At which pressure does SiGe2SnO8 (P3) have a band gap of 3.15 eV, within 0.01 eV? To be answered by PBE calculations in Quantum ESPRESSO 7.5. Runs are available only at 0, 5, 10 and 15 GPa.

The first calculation, at 0 GPa, gives 2.97 eV.

Result of the first run is below the target. That run already sat at the limit of the range, so the search can only move one way. 10 GPa gives 3.22 eV.

A line through the last two results gives about 7.2 GPa. Nearest setting is 5 GPa, result 3.15 eV.

The result is close enough to 3.15 eV. Search ends.